The band gap is to be calculated with RPBE in GPAW 26.7.0, one crystal at a time, until one of 13 crystals that contain silicon is found with a value of 4.8 eV, within 0.2 eV. The structures used here had been relaxed beforehand with a different method, PBEsol.

For every candidate, the mean atomic mass is known in advance:

| candidate | structure | mean atomic mass (u) |
|---|---|---|
| Si15Ge | P3m1 | 31 |
| SiGeO4 | C2 | 27 |
| ZrTiSi2O8 | I-4m2 | 27 |
| NiPdSiGe | Pm | 66 |
| Pt4RuMoSi6 | Pm | 95 |
| ZrTiSi2 | P2_1/m | 49 |
| Si3N4 | P31c | 20 |
| Zr3Si3N8 | R3 | 34 |
| TiSi | Pnma | 38 |
| NiPdSi2 | Pmn2_1 | 55 |
| Si5Ge2Sn | R3m | 51 |
| Si3SnO8 | P2/m | 28 |
| CoSi2 | fluorite | 38 |

A guide for the search comes from earlier results for crystals that contain silicon. Within this group, a higher mean atomic mass mostly goes with a smaller band gap.

Candidate 1 is NiPdSi2, giving 0.0 eV. The result lies below the target, which points to a lower mean atomic mass. The next candidate is SiGeO4, with 27 u, and it gives 4.6 eV. The deviation is within the tolerance. The crystal sought has therefore been found after two runs.